### Finding the share of Pb replaced by Ge at which SnPb3Se4 (Pm-3m) reaches a target formation energy

Calculations with MACE-MPA-0 in MACE 0.3.16 are used to determine the share of Pb replaced by Ge at which the formation energy of SnPb3Se4 (Pm-3m) equals −0.536 eV/atom, within a tolerance of 0.010 eV/atom. Only the settings 0, 33.3, 66.7 and 100 % can be used in the calculations.

A first calculation is made at 66.7 %. The result is −0.306 eV/atom. This is too high. Since a single run does not show in which direction to proceed, a second run is made at 0 %. It gives −0.537 eV/atom.

This agrees with the target of −0.536 eV/atom within the tolerance, which concludes the search after two runs. If one interpolates between the runs, the value −0.536 eV/atom itself corresponds to a setting of about 0.3 %.